Using PBEsol in VASP 6.6.1, I search for the shear strain between [001] and [100] at which the mean nearest-neighbour distance of Mn4AlInB4 (Cmmm) equals 2.0190 Å, within 0.0004 Å. For this question, I am limited to 0, +0.75, +1.5 and +2.25 %.

A run at 0 % comes first, and it yields 2.0219 Å. At the extreme setting I started from, the result was too high. With just one direction left open, +1.5 % is next, and it gives 2.0164 Å.

The linear estimate from the last two runs puts the target at about +0.79 %. The nearest setting I can use is +0.75 %, and there I get 2.0192 Å. The result is close enough to the target, so I end the search after three runs.